At which pressure does the lattice parameter a of AlGaIn2O6 (P-6m2) come to 3.313 Å, within 0.003 Å? Calculations with RPBE, run in GPAW, are used to find out. Results can only be obtained for 0, 3, 6 and 9 GPa.

The first run, at 0 GPa, gives 3.366 Å. At this stage the result is too high. It is known that pressure usually shortens the lattice parameters, so the search moved to 3 GPa, which gave 3.347 Å. A linear estimate from the last two runs puts the target at roughly 8.4 GPa. The closest setting available is 9 GPa, and it gives 3.314 Å. As this is within the tolerance around the target, the search ends.